Search among crystals that contain indium for a given formation energy

Among 12 crystals that contain indium, one with a formation energy of -0.44 eV/atom, within 0.04 eV/atom, was sought by calculating candidates in sequence with VASP 6.6.1 and PBEsol.

The search draws on the known mean atomic mass of each candidate, given in this table.

| candidate | structure | mean atomic mass (u) |
|---|---|---|
| In4Sb3As | P3m1 | 112 |
| In2NiS4 | spinel | 60 |
| In2Cd5Ag | I4/mmm | 112 |
| In4SbAsN2 | Pmm2 | 85 |
| In6Sb2AsP3 | P3m1 | 92 |
| AlIn2SbN2 | Imm2 | 68 |
| In4Sb2AsP | Pc | 101 |
| YAl4Ga4InN10 | Pm | 37 |
| Al5InSb6 | Pm | 82 |
| YAl2In2N5 | I-4m2 | 44 |
| Li3InO2 | Cmce | 28 |
| Sc4In2BN7 | I4mm | 37 |

Among crystals that contain indium, a higher mean atomic mass has mostly gone with a higher formation energy in earlier results. This guided the choice of candidates.

A first calculation for In4Sb3As gave -0.08 eV/atom. As the result was above the target, the next candidate needed a lower mean atomic mass. In4SbAsN2, with 85 u, gave 0.17 eV/atom. Against expectation, In4SbAsN2 moved the value away from the target, and the mean atomic mass is therefore not the whole story. To bring the value down, I chose YAl2In2N5, whose mean atomic mass is lower at 44 u. Its result was -0.80 eV/atom. I estimated the required mean atomic mass at about 59 u with a straight line through the last two points. In2NiS4, at 60 u, was the closest match left and gave -0.43 eV/atom. Its value matches the target of -0.44 eV/atom within the tolerance, so this is the crystal I was looking for.